### Matching a desired formation energy within a set of crystals that contain tellurium

Suppose we need a crystal with a formation energy of -0.73 eV/atom, within 0.04 eV/atom, from a set of 10 crystals that contain tellurium. Calculations with PBEsol in VASP 6.6.1 are done for one candidate after another.

The following table gives the known mean atomic mass for every candidate.

| candidate | structure | mean atomic mass (u) |
|---|---|---|
| Rb2TeI3Cl3 | R3m | 87 |
| PbTe2O5 | P2_1/c | 68 |
| Mg2TeSe | I-42d | 64 |
| Cd3HgTe4 | Pm | 131 |
| NbSbTe4 | Cmmm | 121 |
| Sb4Te2Se | R-3m | 117 |
| TiSnTe | P3m1 | 98 |
| MgCdTeS | P3m1 | 74 |
| Cu2GeTe3 | Imm2 | 97 |
| Ge3SnTe4 | Cmmm | 106 |

In earlier results for crystals that contain tellurium, the mean atomic mass and the formation energy mostly rise together, those with a higher mean atomic mass having a higher formation energy. We follow this trend in choosing.

For Cu2GeTe3, the first candidate, the result is -0.06 eV/atom. This is too high, so we turn to a crystal with a lower mean atomic mass: Mg2TeSe, with 64 u. It gives -1.01 eV/atom. From a linear estimate based on the last two candidates, a mean atomic mass of about 74 u should meet the target. The nearest remaining crystal is MgCdTeS, with 74 u, and its result is -0.72 eV/atom. That settles the search: this crystal is the one that was looked for.